At which biaxial strain in the (0001) plane does the strain normal to the plane of SiGe3 (P3m1) equal 0.7 %, within 0.1 %? Calculations with MACE-MPA-0 in MACE 0.3.16 settle it. Only -1.5, -0.75, +0.75 and +1.5 % can be used. Other settings are not available for runs.

First run: at +0.75 %, the value is −0.3 %. So far the result is too low. Since a crystal that is stretched in a plane usually gets thinner across it, the search moves to −0.75 %. That run gives 0.4 %. A straight line through the last two runs reaches the target at about −1.39 %. The nearest available setting is −1.5 %. It gives 0.7 %. The result meets the target of 0.7 % within the tolerance. The search stops after three runs.